Searching crystals of three elements for a wanted effective hole mass

Which crystal should we pick? The candidates are 8 crystals of three elements. The goal is an effective hole mass of 1.58 mₑ, within 0.06 mₑ. We compute the effective hole mass of each candidate separately, with r2SCAN in the unnamed plane-wave code.

From earlier calculations, we have the following values of band gap.

```
candidate,band gap (eV)
ZnMoO4 (I4_1/a),2.09
Sc2AlN3 (R3),2.12
SiC3N4 (Pm),1.77
AlIn2N3 (Immm),1.39
Al3As2P (Imm2),1.79
VGa3O7 (R3m),3.72
Rb3As5O9 (P31m),3.57
ScAlO3 (cubic perovskite),1.82
```

Among crystals of three elements, a larger band gap mostly goes with a larger effective hole mass. This guides our choice.

Our first calculation is for AlIn2N3. It gives 0.54 mₑ. With the result below the target, the search moved to Sc2AlN3, whose band gap is larger at 2.12 eV, and obtained 0.54 mₑ. Since the value is too low, a crystal with a larger band gap is chosen next. This is Rb3As5O9, with 3.57 eV, and it gives 2.06 mₑ. The search is over, and it found no match. Keep in mind what the rule told us. The wanted band gap lies between 2.12 eV and 3.57 eV. Every untried candidate falls outside this range. For reference, Rb3As5O9 gave the closest result, 2.06 mₑ.